## Choosing the biaxial strain in the (001) plane for a target density in LaCuSeO (P4/nmm)

We want to know at what biaxial strain in the (001) plane the density of LaCuSeO (P4/nmm) comes to 6.837 g/cm³, give or take 0.010 g/cm³. To find out, we run PBE in VASP. Runs can only be done at the following settings: -2, -1, 0, +1 and +2 %.

We start at 0 % and get 6.720 g/cm³. A value that is too low has to be corrected, and because stretching a crystal usually lowers its density, the correction means going to -2 %. That run gives 6.842 g/cm³. This is within the tolerance of the target, so the search stops here.